Adjusting biaxial strain in the (001) plane to reach a given mean nearest-neighbour distance in In2Cu2SnSb (P-4m2)

Goal: a mean nearest-neighbour distance of 2.8038 Å for In2Cu2SnSb (P-4m2), within 0.0030 Å, set by biaxial strain in the (001) plane. All runs are PBEsol calculations in VASP. The available settings are limited to 0, +1.5, +3 and +4.5 %. No other values can be run.

The first run, at 0 %, gives 2.7513 Å.

Stretching a crystal usually moves its atoms apart. As the value is too low, +1.5 % is the next setting to try. It gives 2.7699 Å.

The last two runs, joined by a straight line, meet the target at roughly +4.2 %. The next run is at +4.5 %: 2.8028 Å.

The target is met within the tolerance, which ends the search.